To find the share of Ru replaced by Au at which the lattice parameter c of PtRhRu2 (Pmm2) comes to 4.6914 Å within 0.0009 Å, we ran PBEsol calculations in VASP 6.6.1. Runs were only possible at 0, 6.25, 12.5 and 25 %.

At 25 %, the first calculation gave 4.7094 Å. After the first run at the end of the range gave too high a value, the only settings left were on one side of it. We ran 12.5 % next. The result was 4.7007 Å. The change was in the right direction and not large enough, so the next run went further, to 6.25 %, giving 4.6971 Å. Still short of the target, though moving the right way. We went on to 0 %, which gave 4.6917 Å. This was close enough to 4.6914 Å, which ended the search after four runs.